## How the biaxial strain in the (100) plane must be set to reach the wanted volume per atom in ZrGePb2N4 (Cm)

Task: determine the biaxial strain in the (100) plane for which the volume per atom of ZrGePb2N4 (Cm) equals 15.407 Å³ to within 0.030 Å³, using LDA calculations in CP2K 2026.2. Restrict the search to -3, -2, -1 and 0 %, since these are the only settings at which runs can be carried out.

Run 1 at 0 %: 15.639 Å³.

So far the result is too high, and stretching a crystal usually gives it more volume. This points to −1 %, where we obtain 15.471 Å³.

Right direction, but not far enough. The next run, at −2 %, gives 15.304 Å³.

The search ends without a match. Settings −2 % and −1 % sit next to each other and bracket 15.407 Å³, but both miss the tolerance. Of the two, −1 % comes closest with 15.471 Å³. Interpolating linearly gives an estimate of about −1.4 % for the target.